Our goal is to find, among 9 crystals that contain barium, a crystal with a Debye temperature of 176.89 K, to within 10.00 K. The Debye temperature is calculated with PBEsol in VASP, one candidate at a time.

We don't have to calculate the mean atomic mass. It is already known for all candidates:

| candidate | structure | mean atomic mass (u) |
|---|---|---|
| Ba3Al3SiGe2H3 | R3 | 55.78 |
| Ba3PbTe4 | Pm-3m | 141.20 |
| BaLi2S2 | P-3m1 | 43.07 |
| BaTiTe3 | P3m1 | 113.60 |
| Ba3ZrSn2O9 | P-3m1 | 58.98 |
| BaZn2Si2 | I4/mmm | 64.85 |
| Ba2TeS | P4/mmm | 108.58 |
| Ba2TiNbO6 | Fm-3m | 51.14 |
| BaZr2PbO6 | Pmm2 | 62.30 |

Earlier results give a useful rule for crystals that contain barium: where the mean atomic mass is higher, the Debye temperature is mostly lower. We let this guide the choice. We begin with BaZr2PbO6. The calculation gives 433.27 K. The result exceeds the target, so a higher mean atomic mass is needed. Ba2TeS has 108.58 u and gives 206.59 K. From the last two results, a straight line says we need a mean atomic mass of roughly 114.64 u. Among the remaining crystals, BaTiTe3 is nearest with 113.60 u. Its result is 172.36 K. This is the one, so we stop the search here.